Exercise: find the strain along [0001] under uniaxial stress for which the minimum direct gap of LaTa3Pb3O12 (R3m) equals 3.001 eV to within 0.006 eV. We use PBEsol, as implemented in VASP 6.6.1. The calculations are limited to the settings -1, 0, +1 and +2 %.

Start with a run at -1 %. This gives 2.878 eV. A first result below the target at the outermost setting leaves only one direction open. The search therefore turns to 0 % and finds 2.924 eV.

The linear estimate is +1.7 %. Of the available settings, +2 % is nearest. It yields 3.001 eV. The value matches the target within the tolerance. The search is complete after three runs.